### Searching crystals of three elements for a wanted maximum zone-centre phonon frequency without LO shift

We have 11 crystals of three elements. We want one with a maximum zone-centre phonon frequency without LO shift of 316.16 cm⁻¹, give or take 20.00 cm⁻¹. Each candidate is calculated in turn with PET-OMat-S in UPET. For each candidate, earlier calculations provide the bulk modulus. These values are collected below.

```
candidate          bulk modulus (GPa)
WMo2C3 (Cm)                       355
TiSi3Ge4 (P-43m)                   63
Ru3OsSb8 (C2/m)                   118
Fe3NiP2 (Pmn2_1)                  211
MgNiO2 (C2/m)                     163
TiAl2Ag (I-4m2)                   101
Ta2NbRu3 (P4/mmm)                 223
YGaN2 (P-6m2)                     127
CdCu2O3 (P6_3mc)                  110
MnWB2 (Amm2)                      276
CdAg2Au (P3m1)                     86
```

The trend holds within crystals of three elements. Earlier results link a higher bulk modulus to a higher maximum zone-centre phonon frequency without LO shift in most cases. So the bulk modulus guides the choice.

We start with YGaN2. The result is 599.20 cm⁻¹. The last result is too high. So the next candidate has a lower bulk modulus: CdAg2Au, at 86 GPa. It gives 152.71 cm⁻¹. The linear estimate from the last two results is a bulk modulus of about 101 GPa. Among the remaining candidates, TiAl2Ag is nearest, with 101 GPa. The result is 302.24 cm⁻¹. The target was 316.16 cm⁻¹. This crystal meets it, so the search stops here.